We want to find the pressure at which Zn3SeS2 (P6_3mc) has a minimum direct gap of 3.280 eV, to within 0.020 eV, using B3PW91 calculations in VASP. The crystal structures had been relaxed beforehand with PBEsol. Calculations are available only at the following settings: 0, 2, 4, 6 and 8 GPa.

Starting at 0 GPa, the result is 3.154 eV.

The opening run was placed at the edge of the range of settings. Its result fell short of the target, which leaves only the settings on one side to explore. Moving to 4 GPa gives 3.368 eV.

Drawing a straight line through the two most recent results, the target lies at roughly 2.4 GPa. At the nearest setting, 2 GPa, the result is 3.267 eV.

That is close enough to the target of 3.280 eV, and the search stops.